## The biaxial strain in the (0001) plane that gives Hf3N2 (R-3m) a chosen density

Runs with SevenNet-l3i5 in SevenNet 0.13.0 determine the biaxial strain in the (0001) plane at which Hf3N2 (R-3m) has a density of 13.429 g/cm³, within 0.030 g/cm³. Only the settings -2, -1, 0, +1 and +2 % are available for this search.

A first run at -2 % returns 13.643 g/cm³. The value so far is too high. Since stretching a crystal usually lowers its density, the search moves to -1 %, which gives 13.509 g/cm³. By a linear estimate from the last two runs, the target lies at about -0.4 %. At the nearest setting, 0 %, the result is 13.380 g/cm³. No available setting meets the target of 13.429 g/cm³. It lies between the results for the neighbouring settings -1 % and 0 %, neither of which comes close enough. The nearer one, 0 %, gives 13.380 g/cm³, and linear interpolation places the target near -0.4 %.